We look for the strain along [0001] under uniaxial stress that gives InBP2 (P3m1) a volume per atom of 18.196 Å³, within 0.020 Å³. Each run is an r2SCAN calculation in GPAW 26.7.0. Runs were possible at a fixed set of settings only. These were 0, +1, +2 and +3 %.

At +2 %, the calculation gives 18.339 Å³. The search tries 0 % next and gets 18.143 Å³. The reason for this choice is simple. The value was too high, and stretching a crystal usually gives it more volume. A linear estimate from the last two results points to about +0.5 %. We run the closest setting, +1 %, and get 18.241 Å³. Between 0 % and +1 % there are no other settings to try. Their results fall on either side of 18.196 Å³, but neither is close enough. The nearer one is +1 %, which gives 18.241 Å³. A straight line between the two results crosses the target at about +0.5 %.